Problem: from 15 crystals that contain sulfur, find a crystal with an elastic constant C12 of 59.3 GPa (tolerance 2.0 GPa). The elastic constant C12 is computed with PET-MAD-S 1.6 in UPET for one candidate at a time. Earlier calculations give the following values of volume per atom for the candidates.

```
candidate   structure  volume per atom (Å³)
CdPbTeS          P3m1                 34.36
Mg2Zn3SeS4      I-4m2                 21.40
Sn3SeS2         P-3m1                 25.60
ZnHgS2           P3m1                 22.66
ScAs2S4I       P4/mmm                 27.47
Zn3CdS4         P-43m                 20.93
CdZnS2            R3m                 22.36
GaInS3            R32                 20.17
Cu6TeSeS4        P3m1                 18.77
Mg4CdSe2S3        R3m                 24.66
HgPbSeS          P3m1                 32.78
Ba2Na2CS        P-6m2                 25.18
Na2SrPbS4       I-42m                 26.14
Zr4SeS7           R3m                 24.30
MgZn5Se3S3       P3m1                 21.68
```

For crystals that contain sulfur, earlier results suggest that a larger volume per atom usually comes with a lower elastic constant C12, so the choice follows that trend.

1. We start with MgZn5Se3S3, which gives 48.3 GPa.
2. This is too low, so a crystal with a smaller volume per atom is taken next: Cu6TeSeS4, with 18.77 Å³. It gives 72.5 GPa.
3. Joining the last two results by a straight line gives a volume per atom of about 20.36 Å³ for the target. Among those left, GaInS3 is closest, at 20.17 Å³, and it gives 81.3 GPa.
4. The result for GaInS3 departs from the expected trend and takes the value away from the target, so the volume per atom cannot be all that matters. The search continues. A candidate with a larger volume per atom should bring the value down. The next one is Mg2Zn3SeS4, whose volume per atom is 21.40 Å³, and it gives 29.4 GPa.
5. A linear estimate places the target near a volume per atom of 20.69 Å³. The next candidate is Zn3CdS4 (20.93 Å³), the closest of those remaining, with a result of 59.0 GPa.

With a result this close to 59.3 GPa, this crystal is the one looked for, and the search is complete.